We search 10 crystals of three elements for a minimum direct gap of 4.144 eV, within 0.050 eV, calculating one candidate at a time with PBEsol0 in the unnamed code. We don't relax the structures in these runs. That step uses PBEsol, a different method, and happens first. For each candidate, the mean atomic mass is already known. Here it is:

```
candidate  structure  mean atomic mass (u)
Mg3CdTe4       P-4m2                  87.0
Mg2SeS          P3m1                  39.9
GaFeO3           R32                  34.7
MgZn4O5          R3m                  36.6
Mg3ZnO4        Pm-3m                  25.3
WPbS4         I4_1/a                  86.5
NbGaO4         I-4m2                  37.8
ScInN2            Cm                  46.9
Ga5InN6           R3                  45.6
Cu5BrCl4      I4/mmm                  53.9
```

Here the mean atomic mass helps us. For crystals of three elements, earlier results show that a higher mean atomic mass mostly means a smaller minimum direct gap, so we pick candidates accordingly. We try GaFeO3 first and find 4.557 eV. Since we're above the target, we try Ga5InN6, with its higher mean atomic mass of 45.6 u. It gives 3.235 eV. A straight line through the last two results aims at a mean atomic mass near 38.1 u. So we run NbGaO4, whose mean atomic mass of 37.8 u is the closest left, and get 4.176 eV. Here we find it: this is the crystal we are after.